Among 10 crystals that contain vanadium, one is wanted with a density of 4.35 g/cm³, give or take 0.20 g/cm³. The density comes from PET-OMat-S calculations in UPET, run for one candidate at a time.

The mean atomic mass of each candidate is already known and listed below.

```
candidate	mean atomic mass (u)
Ta3Nb2VN6 (P31m)	72.0
VGaSnC (P3m1)	62.8
HfVSi2 (R-3m)	71.4
VMn2Sn (Heusler)	69.9
HfV2C3 (Immm)	52.7
ZrTi2V2N5 (Cm)	35.9
Ta2NbV3N6 (P-6)	57.6
VCo2MoSi2 (Fmm2)	53.5
Li3VF6 (R-3)	18.6
MgVSbO6 (Cm)	32.6
```

In earlier results for crystals that contain vanadium, the ones with a higher mean atomic mass mostly had a higher density as well. This serves as a guide for the search.

The first crystal calculated is Ta3Nb2VN6. Its density is 10.54 g/cm³. That is above the target. Next comes Li3VF6, with a lower mean atomic mass of 18.6 u, and it gives 2.79 g/cm³. From a straight line through the last two points, the target corresponds to a mean atomic mass of roughly 29.3 u. Among the remaining crystals, MgVSbO6 with 32.6 u comes closest. It gives 4.44 g/cm³. The result falls within the tolerance, so this crystal is the answer and no more candidates need checking.